**Finding the share of Se replaced by Te at which SrSe (rock salt) reaches a given transverse speed of sound**

In this exercise we look for the share of Se replaced by Te at which SrSe (rock salt) has a transverse speed of sound of 2.14 km/s, within 0.02 km/s. The calculations are done with PET-OMAD-S in UPET 0.3.1. Runs are available only at 0, 25, 50, 75 and 100 %, and no intermediate settings may be used.

The first run, at 50 %, gives 2.19 km/s. This is too high, and a single run does not tell us which way to go, so we make a second run at 100 %. It gives 2.03 km/s. The straight line through the two latest runs meets the target at about 66 %. Taking the nearest available setting, 75 %, we find 2.14 km/s. This is within the tolerance of the target, so the search ends here.